### Determination of the pressure at which MgHgTe2 (I-42d) attains a specified density

For MgHgTe2 (I-42d), runs with HSE06 in the unnamed code were used to locate the pressure that gives a density of 6.18 g/cm³ ± 0.02 g/cm³. Calculations are available only at the following settings: 0, 1, 2 and 3 GPa.

The search begins at 0 GPa, where the result is 5.77 g/cm³. As pressure raises the density, and the value obtained so far was too low, the search continued with 2 GPa. The result was 6.05 g/cm³. From the last two points, a linear estimate puts the target at roughly 2.9 GPa. The nearest setting is 3 GPa, where the result is 6.17 g/cm³. As the result falls within the tolerance, the search is complete.